# A worked search: matching a target minimum direct gap among crystals that contain indium

Here we search 16 crystals that contain indium for one with a minimum direct gap of 1.101 eV, with a tolerance of 0.040 eV. Each step is an HSEsol calculation in VASP for a single candidate. The structures used here were relaxed beforehand with PBE+D3(BJ), another method.

For every candidate, the mean atomic mass is already known. The table lists it.

```
candidate,structure,mean atomic mass (u)
Ga3InSe2S2,P3m1,68.3
In2S3,R-3m,65.2
GaIn3Se3S,P3m1,85.4
InTe,P6_3/mmc,121.2
GaInS2,P-3m1,62.2
In2SeS,P-3m1,85.2
GaIn3Se4,Pm,91.3
In2Te3,Imm2,122.5
GaInTe2,R3m,109.9
AlInSe3,Cm,75.7
Ga2In2Se3S,P3m1,79.8
GaInTe2,P6_3mc,109.9
GaInSe2,P-6m2,85.6
GaIn3Se3S,Cm,85.4
In4Te2SeS,P3m1,103.2
In4TeSe2S,P3m1,97.1
```

Among crystals that contain indium, earlier results show that the minimum direct gap is mostly smaller when the mean atomic mass is higher. This guides our choice of candidate. Starting with Ga2In2Se3S, we get a minimum direct gap of 1.293 eV. Too high. The next candidate should have a higher mean atomic mass, so we take GaInSe2, at 85.6 u, and get 1.057 eV. A linear estimate from the last two results suggests a mean atomic mass of about 84.5 u. Among the crystals still left, In2SeS is nearest, at 85.2 u. Its result is 1.289 eV. To bring the value down toward the target, we try GaIn3Se3S (P3m1), with a higher mean atomic mass of 85.4 u. The result is 1.077 eV. This lies within the tolerance, so the search ends with this crystal.